Tuning the density of GaP (zinc blende) by share of Ga replaced by In

Calculations with PBEsol in VASP 6.6.1 were used to locate the share of Ga replaced by In at which the density of GaP (zinc blende) came to 4.601 g/cm³, within 0.030 g/cm³. Only the settings 0, 25, 50, 75 and 100 % were available for the calculations.

We started at 100 % and obtained 4.766 g/cm³. With the first result too high at an end of the available range, all remaining candidates lay on a single side. 75 % was tried next and gave 4.657 g/cm³.

Since the last change was in the correct direction but too small, we continued to 50 % and obtained 4.522 g/cm³. Between 50 % and 75 %, two adjacent settings, the result crossed the target of 4.601 g/cm³ without either value falling within the tolerance. The nearest result, 4.657 g/cm³, was obtained with 75 %. By linear interpolation, the target corresponded to about 65 %.